# Search of crystals of four elements for a set value of elastic constant C33

Which of 15 crystals of four elements has an elastic constant C33 of 233 GPa, within 9 GPa? To answer this, the elastic constant C33 is calculated for one candidate at a time with SevenNet-l3i5 in SevenNet. Values of the mean nearest-neighbour distance for all candidates, obtained in earlier calculations, are collected in the table below.

| candidate | structure | mean nearest-neighbour distance (Å) |
|---|---|---|
| SrZrNi4Si4 | P4mm | 2.4227 |
| MgBeSi2As4 | I-4 | 2.3598 |
| Sr3NbAlO7 | I4mm | 2.0950 |
| YAl2GaN4 | P-42m | 1.9908 |
| TiAl2PbO6 | P-3m1 | 1.9219 |
| Mg2GeSnS6 | R3 | 2.4711 |
| TaMoSiC | R3m | 2.2873 |
| YAlGa2O6 | R3 | 1.9686 |
| CuPtIrRu | P4mm | 2.6809 |
| Sr3HfTi2O9 | P-3m1 | 2.1398 |
| La2AlRuO6 | R-3 | 2.0377 |
| ZrHfMn2Si2 | P-62m | 2.5332 |
| Mg2GeSnSe6 | R3 | 2.6274 |
| Li4Cd2SnPb | R-3m | 2.9004 |
| ScFe2RuO6 | R3 | 2.0193 |

For crystals of four elements, previous results indicate that the mean nearest-neighbour distance and the elastic constant C33 tend to move in opposite directions, a larger mean nearest-neighbour distance mostly accompanying a lower elastic constant C33. The next candidate is chosen with this in mind.

1. The search starts with MgBeSi2As4, which gives 87 GPa.
2. This is too low, so the next candidate has a smaller mean nearest-neighbour distance: TiAl2PbO6, with 1.9219 Å. It gives 291 GPa.
3. The last two results, taken on a straight line, point to a mean nearest-neighbour distance of about 2.0464 Å. Of those still untried, La2AlRuO6 (2.0377 Å) lies closest, and it gives 222 GPa.
4. A straight line through the last two results puts the target at a mean nearest-neighbour distance of about 2.0192 Å. Of the candidates left, ScFe2RuO6 comes closest (2.0193 Å), and it gives 208 GPa.
5. The result for ScFe2RuO6 moved away from the target, against the rule of thumb, so mean nearest-neighbour distance is not all that counts. The search continues. Since the result falls short of the target, YAlGa2O6 is chosen next for its smaller mean nearest-neighbour distance of 1.9686 Å. Its value is 237 GPa.

The crystal sought has therefore been found, after five runs.